In this part I wanted to find out at which biaxial strain in the (001) plane the volume per atom of ZrTiPb2O6 (P4mm) reaches 13.090 Å³, within 0.007 Å³. To answer this I ran calculations with LDA in VASP. The settings available to me were -0.5, 0, +0.5 and +1 %, and no others.

My first run, at 0 %, gave 13.044 Å³.

The value so far was too low. Since stretching a crystal usually gives it more volume, I moved to +0.5 %, which gave 13.091 Å³.

That is close enough to the target of 13.090 Å³, and the search ended after two runs.